### Biaxial strain in the (001) plane and the minimum direct gap of AlSb (zinc blende)

The aim of this series of runs is to find the biaxial strain in the (001) plane at which the minimum direct gap of AlSb (zinc blende) reaches 2.19 eV, within 0.01 eV. Each run is a G0W0@PBE calculation in VASP. Structural relaxation was done in a separate, earlier step with PBE, and the values here were computed on the resulting structures. Because runs are possible only at -3.6, -2.4, -1.2 and 0 %, any setting outside this list lies beyond what the data set can address.

Starting at 0 %, the value obtained is 2.02 eV. The search began at one end of the settings, where the result turned out too low. Only one direction was left open after that, and the following run, at −2.4 %, gave 2.14 eV. Drawing a straight line through the two most recent results puts the target at about −3.4 %. The closest setting that can be used is −3.6 %, which gives 2.19 eV. This is within the tolerance of the target, so the search ended here after three runs.